The question here is at which strain along [100] under uniaxial stress the band gap of SiGeO4 (Cmmm) reaches 5.220 eV, within 0.020 eV. I answered it with G0W0@PBE calculations in VASP 6.6.1. The atomic positions and cells were relaxed with PBE beforehand. The calculations can only be done at -2.4, -1.2, 0, +1.2 and +2.4 %.

I started at 0 %. This gives 5.051 eV.

The first result is too low. It is not yet clear which way to go. To find out, a run at −2.4 % follows. It gives 5.216 eV.

This is within the tolerance. The search is complete.